Finding a wanted electron affinity among sheets that contain selenium

Calculations with PBE0@PBE in GPAW are run on 12 sheets that contain selenium, one after the other, until one has an electron affinity of 4.68 eV within 0.06 eV. All structures had first been relaxed using r2SCAN+D3(BJ).

Earlier calculations provide the band gap for all candidates. They are listed here.

\begin{tabular}{lrr}
\hline
candidate & form & band gap (eV) \\
\hline
Ga4TeSe3 & 2 layers & 2.662 \\
Zr2Se3S & single layer & 2.137 \\
HfSe2 & 2 layers & 2.033 \\
Hf3Se5S & 2 layers & 2.140 \\
Sn2Se3S & 2 layers & 2.163 \\
Bi2Se3 & 2 layers & 1.557 \\
Sb4Se3S3 & 2 layers & 2.141 \\
Hf2SeS3 & 2 layers & 2.448 \\
ZrHf4Se10 & single layer & 2.070 \\
GaSe & 2 layers & 3.018 \\
WSe2 & 4 layers & 2.227 \\
AlSe & single layer & 3.012 \\
\hline
\end{tabular}

The choice is guided by earlier results for sheets that contain selenium. In these, the electron affinity is mostly smaller where the band gap is larger. The first candidate is Hf3Se5S. Its electron affinity comes out at 4.31 eV. This is too low. A crystal with a smaller band gap is next: HfSe2, with 2.033 eV. It gives 4.32 eV. To bring the value up, a crystal with a smaller band gap is chosen. This is Bi2Se3 (1.557 eV), which gives 4.68 eV. This is the crystal sought. The search ends after three runs.